Which of 10 cadmium-doped crystals has a change in volume per atom of 0.57 %, within 0.06 %? The change in volume per atom is calculated with r2SCAN in VASP 6.6.1 for one candidate at a time.

Earlier calculations give the distance to the site's neighbours of each candidate, listed in the following table.

```
candidate  crystal structure                      defect  mean distance to neighbours (Å)
ZnSiAs2                I-42d  Cd-doped, cell of 32 atoms                           2.5839
InIr3             Cu3Au type  Cd-doped, cell of 32 atoms                           2.8023
Si                   diamond  Cd-doped, cell of 54 atoms                           2.5196
NaPd3O4                Pm-3n  Cd-doped, cell of 32 atoms                           2.4259
In2Pt           antifluorite  Cd-doped, cell of 24 atoms                           2.8135
Mo                       bcc  Cd-doped, cell of 32 atoms                           2.8150
GaAlP2                   R3m  Cd-doped, cell of 32 atoms                           2.5167
Al2Pt           antifluorite  Cd-doped, cell of 24 atoms                           2.6767
LaIn5Rh               P4/mmm  Cd-doped, cell of 28 atoms                           3.3129
Al2GaAs3                Imm2  Cd-doped, cell of 30 atoms                           2.6049
```

Among cadmium-doped crystals, a larger distance to the site's neighbours mostly goes with a smaller value of change in volume per atom, according to earlier results. The search makes use of this. First, Cd-doped ZnSiAs2 is calculated, giving a change in volume per atom of 1.47 %. The result lies above the target. The search therefore moves to Cd-doped Mo, whose distance to the site's neighbours is larger at 2.8150 Å, and obtains 0.61 %. This is the crystal that was looked for, and the search ends.